# Picking out one of the films with (010) faces by its ionisation energy

We are looking for a crystal among 13 films with (010) faces whose ionisation energy is 4.155 eV to within 0.100 eV. The ionisation energy is calculated for one candidate after another, using r2SCAN in VASP. The structures themselves come from an earlier relaxation with PBE, not from the method used for the properties. Before starting, it helps to look at the band gap of the candidates, which earlier calculations have already provided.

| candidate | crystal structure | film | band gap (eV) |
|---|---|---|---|
| HfTiO4(010) | P2_1/c | 9.5 Å | 3.319 |
| Na2S(010) | Pnma | 10.8 Å | 2.377 |
| BiSb3Te3Se3(010) | Cm | 8.3 Å | 1.124 |
| SrCO3(010) | Pnma | 10.3 Å | 4.467 |
| SnPb2SeS2(010) | Cm | 4.3 Å | 1.687 |
| Al5SbAs3P(010) | Imm2 | 4.1 Å | 1.651 |
| YIn2N3(010) | Immm | 9.7 Å | 0.684 |
| Pb6SeS5(010) | C2/m | 19.2 Å | 0.510 |
| Zn2Hg3Te4Se(010) | Cm | 6.7 Å | 1.283 |
| La2YSc2InN6(010) | – | 7 Å, La at the surface | 0.625 |
| SnSiO4(010) | Cmmm | 6.5 Å | 2.014 |
| NbAlO4(010) | Cmmm | 13.2 Å | 2.056 |
| Al2CO(010) | Ima2 | 7.8 Å | 0.905 |

For films with (010) faces, earlier results show that the band gap and the ionisation energy mostly rise together, so that a larger band gap goes with a higher ionisation energy. We used this trend to pick the next candidate. We start with Al5SbAs3P(010). Its ionisation energy is 5.269 eV. We need to bring the value down, so the next crystal should have a smaller band gap. We pick YIn2N3(010) (0.684 eV) and get 4.152 eV. This is the crystal we were looking for, so the search ends here after two runs.